For FeNi4Ru3 (R-3m), which pressure brings the lattice parameter a to 5.160 Å, within 0.003 Å? We calculate it with RPBE, using VASP. The settings we can actually compute are 0, 2.5, 5 and 7.5 GPa, and no others.

The first calculation is at 0 GPa, and it gives 5.204 Å. So far the result is too high. The physics helps here: pressure usually shortens the lattice parameters. Following that, we run 5 GPa and obtain 5.166 Å. That step went the right way but not far enough, so we go on to 7.5 GPa. It gives 5.149 Å. So the search ends without a match. 5 GPa and 7.5 GPa are adjacent settings that bracket 5.160 Å, but neither is close enough. Of the two, 5 GPa is closer, giving 5.166 Å. A linear estimate puts the crossing at about 5.9 GPa.